## What biaxial strain in the (0001) plane gives TiTeSe (P-3m1) the wanted density

Question: at which biaxial strain in the (0001) plane does the density of TiTeSe (P-3m1) reach 6.04 g/cm³, within 0.01 g/cm³? I answer it with PBE+D3(BJ) calculations in GPAW 26.7.0. I can only run the calculations at -2, -1, 0, +1 and +2 %.

The first setting I try is -2 %. Result: 6.09 g/cm³. Stretching a crystal usually lowers its density. With the current value too high, that points me to 0 %, and the run there gives 5.99 g/cm³. A straight line through the last two runs reaches the target at about -1.0 %. The nearest available setting is -1 %, which gives 6.04 g/cm³. Close enough to 6.04 g/cm³. I stop the search after three runs.